# Finding the biaxial strain in the (0001) plane that gives SrBiAsO6 (P312) a chosen minimum direct gap

Goal of this search: a minimum direct gap of 5.060 eV for SrBiAsO6 (P312), with a tolerance of 0.060 eV. The setting varied is biaxial strain in the (0001) plane. Calculations use DSH in the unnamed plane-wave code. Structure relaxation was done separately, with HSE06. Each run must use one of the listed settings. These are -2.4, -1.2, 0, +1.2 and +2.4 %.

At 0 %, the first run gives 4.958 eV.

Below target. To learn which way to move, a second run is made at +1.2 %. It gives 4.667 eV.

The change went the wrong way. So the next run is at −1.2 %. The result is 5.234 eV.

At this point the search stops. Neither −1.2 % nor 0 % is within the tolerance, although 5.060 eV lies between their results. The two are neighbours. Closest is 0 %, with 4.958 eV. Interpolating linearly gives about −0.4 % for the target.